To find the biaxial strain in the (001) plane that brings the mean nearest-neighbour distance of Al2In4As3P3 (Pmm2) to 2.5099 Å (tolerance 0.0010 Å), we ran a series of PET-OMat-S calculations in UPET 0.3.1. Only the settings -3, -2, -1 and 0 % are accessible in the present set of runs.

We started at 0 %, which gives 2.5263 Å. At this stage the result was too high. It is known that stretching a crystal usually moves its atoms apart, so -1 % was chosen next, giving 2.5178 Å. At -2 %, the setting closest to the linear estimate of -1.9 %, the result is 2.5095 Å. This lies within the tolerance, and the search for 2.5099 Å ended after three runs.